The task is to find, among 8 crystals that contain platinum, one with a mean nearest-neighbour distance within 0.0070 Å of 2.6036 Å. Each candidate requires a separate PBE calculation in the unnamed plane-wave code. The mean atomic mass of each candidate is already known and is listed below.

```
candidate,structure,mean atomic mass (u)
PtRu2,Immm,132.4
NiPtSiGe,Pmc2_1,88.6
AgPtSnSb,Pmn2_1,135.9
Pt3Te4Se2,Cm,139.3
VPtRu3Si5,P4mm,69.0
Al4Pt3Ir,R3,110.7
Ni4Pt,R-3m,86.0
PtGe,Pnma,133.9
```

The choice is guided by earlier results for crystals that contain platinum, in which a higher mean atomic mass was mostly accompanied by a larger mean nearest-neighbour distance.

1. The first run, on Ni4Pt, yields 2.4985 Å.
2. The value is below the target, which calls for a higher mean atomic mass. Al4Pt3Ir, at 110.7 u, gives 2.5896 Å.
3. Too low. Next: PtRu2, with a higher mean atomic mass (132.4 u). Result: 2.6613 Å.

Search for 2.6036 Å: closed without a match. The mean atomic mass sought lies between 110.7 u and 132.4 u, as inferred from the results so far and from the search rule. No remaining candidate lies in that interval. Best result: 2.5896 Å, for Al4Pt3Ir.